Using rev-vdW-DF2 in VASP 6.6.1, we determine the pressure at which B6PN5 (P-6m2) attains a lattice parameter a of 2.638 Å, to within 0.001 Å. We compute this quantity only at 0, 2, 4 and 8 GPa.

At 0 GPa, the calculation yields 2.659 Å. The value so far is too high. Since pressure usually shortens the lattice parameters, the next run uses 2 GPa, which gives 2.653 Å. Drawing a straight line through the two latest results places the target at about 7.0 GPa. At the nearest setting, 8 GPa, we find 2.639 Å. With this value inside the tolerance around the target of 2.638 Å, the search concludes.